**Finding the strain along [1-100] under uniaxial stress that gives SnNCl (P3m1) a target band gap**

At what strain along [1-100] under uniaxial stress does SnNCl (P3m1) reach a band gap of 1.99 eV, to within 0.01 eV? To find out, we run HSE06@PBE calculations in GPAW at several settings. Structure relaxation was done in an earlier step, using PBE+D3(BJ). You can choose from -3, -2, -1 and 0 %. Other settings cannot be run.

We start at 0 % and get 1.91 eV. With the first run at the end of the range already too low, every remaining candidate lies on one side. The workflow picks −2 % and obtains 1.97 eV.

Drawing a straight line through the last two points puts the target near −2.7 %. We run at −3 %, the closest setting we can use, and get 1.99 eV. That is close enough to 1.99 eV, and the search ends after three runs.